# Finding the share of S replaced by Se that gives ZrTiS6 (Pm) a set volume per atom

Which share of S replaced by Se gives ZrTiS6 (Pm) a volume per atom of 21.12 Å³, within 0.20 Å³? Runs with r2SCAN+D3(BJ) in the unnamed plane-wave code settle it. The available settings are 0, 33.3, 50, 83.3 and 100 %, and no others.

Starting point: 33.3 %, giving 20.62 Å³. The result is below the target, and the direction to move is not yet known. A run at 50 % gives 21.15 Å³. The result is close enough to 21.12 Å³, and the search ends here.